# The pressure at which SrTiO3 (cubic perovskite) reaches a given minimum direct gap

To find the pressure at which SrTiO3 (cubic perovskite) has a minimum direct gap of 3.88 eV (within 0.01 eV), calculations were run with HSE06 using Quantum ESPRESSO. Before these calculations, all structures were relaxed with a different method, PBEsol. Calculations exist at 0, 5, 10 and 20 GPa. Settings in between were not run.

The first setting tried is 0 GPa, and the result is 3.74 eV. The first run used a setting at one end of the available range, and its value came out too low. Only settings on one side of it remain, so the next run uses 10 GPa. It gives 3.83 eV. From a straight line through the last two points, the target lies at about 15.6 GPa. The run at 20 GPa, which is closest to that, gives 3.89 eV. This meets the target of 3.88 eV within the tolerance. The search took three runs in total.